This search covers 11 films with (11-20) faces. The goal is an electron affinity of 3.978 eV within 0.100 eV, and we calculate candidates one at a time using r2SCAN in GPAW 26.7.0. Before these calculations, all structures were relaxed with PBE.

The table below lists the band gap for each candidate, taken from earlier calculations.

| candidate | crystal structure | film | band gap (eV) |
|---|---|---|---|
| GaInAsP(11-20) | R3m | 6.2 Å | 0.709 |
| GaAlP2(11-20) | P3m1 | 7.8 Å | 2.114 |
| MgCdTe2(11-20) | P3m1 | 4.6 Å | 2.983 |
| LiBC(11-20) | P6_3/mmc | 8.2 Å | 1.469 |
| BeGeAsP(11-20) | R3m | 9.5 Å | 0.216 |
| BaCd2TeC(11-20) | P3m1 | 4.4 Å | 0.809 |
| RbKH2(11-20) | R-3m | 8.3 Å | 2.948 |
| LiGaS2(11-20) | R3m | 9.0 Å | 2.236 |
| ScCuS2(11-20) | P3m1 | 5.6 Å | 1.181 |
| Zn2SeS(11-20) | P3m1 | 3.9 Å | 3.374 |
| Li2ICl(11-20) | R-3m | 10.0 Å | 4.244 |

In earlier results for films with (11-20) faces, the ones whose band gap is larger mostly have an electron affinity that is smaller, so the band gap is a useful guide here.

We start with LiBC(11-20), which gives an electron affinity of 3.240 eV.

Too low a value calls for a smaller band gap. The candidate GaInAsP(11-20), with 0.709 eV, is calculated next and gives 4.644 eV.

The linear estimate from the last two results is a band gap of about 1.070 eV. We take ScCuS2(11-20), at 1.181 eV the nearest one left, and get 3.924 eV.

So this is the one, and no further candidates need checking.